At which thickness of a film with (010) faces does ZrHfN (Cmmm) reach a mean nearest-neighbour distance of 2.2341 Å, within 0.0020 Å? I worked this out with PBE calculations in VASP. For the setting itself, the options are limited to 3.8, 7.7, 11.5 and 15.4 Å.

The first run, at 7.7 Å, gave 2.2206 Å. Since the value was too low and a single run gives no direction, I tried 11.5 Å next and got 2.2270 Å.

Moving further in the same direction, to 15.4 Å, gave 2.2331 Å. With that, the target of 2.2341 Å is met within the tolerance, and the search is done.

For reference, here are all of these runs in a table, in the order they were done.

| thickness (Å) | mean nearest-neighbour distance (Å) |
|---|---|
| 7.7 | 2.2206 |
| 11.5 | 2.2270 |
| 15.4 | 2.2331 |